Among 12 crystals that contain sulfur, the aim is to find one whose minimum direct gap is 1.6 eV, within 0.1 eV. Each candidate is calculated in turn with PBE+D3(BJ) using ABINIT 10.8.3. The table below lists the formation energy of every candidate, taken from earlier calculations.

```
candidate  structure  formation energy (eV/atom)
SiSnS4          P2/m                       -0.57
GaS            P-6m2                       -0.73
GaInS2         P-6m2                       -0.64
LiBiSO        P4/nmm                       -1.22
In4Te2SeS         Cm                       -0.39
Al3Ga5S8        P3m1                       -0.82
SiS2           I-42d                       -0.75
Bi3SbS6          R3m                       -0.44
Ga4TeSe2S       P3m1                       -0.50
CdSnS2           R3m                       -0.41
In2SeS         P-3m1                       -0.53
Sn2SeS3         P3m1                       -0.48
```

Among crystals that contain sulfur, a higher formation energy has mostly gone with a smaller minimum direct gap in earlier results, and the search uses this as a guide. For the first candidate, CdSnS2, the result is 0.7 eV. To bring the value up, a crystal with a lower formation energy is chosen: GaS, at -0.73 eV/atom. It gives 1.5 eV. Since the value is within the tolerance, this crystal is the answer, and no further crystals need to be checked.